The target is a band gap of 0.488 eV, with a tolerance of 0.050 eV. We compute candidates from 10 crystals that contain indium one after the other, using revPBE in Quantum ESPRESSO. A relaxation with r2SCAN precedes these calculations and fixes the structures. For each candidate we already know the mean atomic mass, given below:

```
candidate           mean atomic mass (u)
In2O3 (P2_1/m)                        56
InS (wurtzite)                        73
Sc3In2N5 (I4/mmm)                     43
YIn3O6 (Pm)                           53
InPd2 (P6_3/mmc)                     109
Sc6AlIn3N10 (Amm2)                    39
InCu (R-3m)                           89
ZnIn4CdO8 (F-43m)                     55
La2InAgSb4 (P-4m2)                   123
InAg (P3m1)                          111
```

Among crystals that contain indium, a higher mean atomic mass has mostly gone together with a smaller band gap in earlier results, and the search makes use of this.

The search opens with InS. Its band gap is 0.000 eV.

This is too low, so we take a crystal with a lower mean atomic mass next: Sc3In2N5, whose mean atomic mass is 43 u. It gives 0.515 eV.

This crystal matches the target of 0.488 eV, and the search stops after two runs.